### Search among crystals of two elements for a target longitudinal speed of sound

Our aim was to identify, among 12 crystals of two elements, a crystal with a longitudinal speed of sound of 5.927 km/s to within 0.100 km/s. Each candidate's longitudinal speed of sound was calculated in turn with SevenNet-l3i5 in SevenNet.

We started from the known mean atomic mass of all candidates, given in the table below.

| candidate | structure | mean atomic mass (u) |
|---|---|---|
| Mn3Sb | Cu3Au type | 72 |
| Hf3As2 | C2/m | 137 |
| Ta3Nb | Cmmm | 159 |
| Mg2Pt | P6_222 | 81 |
| HfN | rock salt | 96 |
| ZrC | rock salt | 52 |
| AuPt | R-3m | 196 |
| FeCo3 | Cu3Au type | 58 |
| ZrO2 | P4_2/nmc | 41 |
| MoN | wurtzite | 55 |
| Fe3W | Fm-3m | 88 |
| CoAs | Pnma | 67 |

Earlier results for crystals of two elements show that those with a higher mean atomic mass mostly have a lower longitudinal speed of sound, and this was used to guide the choice of candidates.

1. The first candidate was Fe3W, whose longitudinal speed of sound came out as 5.378 km/s.
2. This is too low, so we turned next to a crystal with a lower mean atomic mass, namely CoAs, whose mean atomic mass is 67 u. It gave 5.168 km/s.
3. Against our expectation, CoAs took us further from the target, which shows that the mean atomic mass is not the only factor involved. The search went on nonetheless. With the value below the target, we moved to ZrO2, whose mean atomic mass of 41 u is lower, and found 6.096 km/s.
4. From a linear estimate based on the last two results we expected the target near a mean atomic mass of 46 u, so we took ZrC, the closest remaining candidate at 52 u, and obtained 8.069 km/s.
5. The value for ZrC went the wrong way, contrary to the rule we had assumed, so other influences besides the mean atomic mass must play a part. We kept searching. With the value above the target, we moved to FeCo3, whose mean atomic mass of 58 u is higher, and found 6.008 km/s.

With this result the sought crystal had been found, and no further candidates were examined.